## Looking through crystals of space group P6/mmm for a given density

Among 13 crystals of space group P6/mmm, I searched for one with a density of 4.110 g/cm³, within 0.600 g/cm³. The calculations used r2SCAN in VASP 6.6.1, one candidate per run. The candidates and their known mean atomic mass:

| candidate | mean atomic mass (u) |
|---|---|
| PbO2 | 79.73 |
| NaHg2 | 141.39 |
| Al2Cu | 39.17 |
| Sb | 121.76 |
| S | 32.06 |
| CdTe | 120.00 |
| Y | 88.91 |
| In | 114.82 |
| W | 183.84 |
| Ag | 107.87 |
| Ni3WB2 | 63.59 |
| Ge | 72.63 |
| Ir | 192.22 |

For crystals of space group P6/mmm, earlier results link the two properties. Those with a higher mean atomic mass mostly have a higher density. I picked candidates on that basis. The search began with S. That gives 2.247 g/cm³. This falls short. Al2Cu has a higher mean atomic mass, 39.17 u, so I tried it next. It gives 4.300 g/cm³. That matches the target of 4.110 g/cm³. The search ends with this crystal, after two runs.